At which share of In replaced by Ga does the maximum zone-centre vibration frequency of InP (zinc blende) reach 341.1 cm⁻¹, within 2.0 cm⁻¹? To answer this, we ran PBEsol calculations in VASP 6.6.1. The available runs cover 0, 25, 50, 75 and 100 %, and nothing in between or beyond.

The search begins at 100 %, with a result of 359.3 cm⁻¹. An extreme setting was tried first. The value there is too high. Only one direction is left open. Setting 50 % is run next. It yields 340.3 cm⁻¹. That counts as a match for the target, and the search ends here after two runs.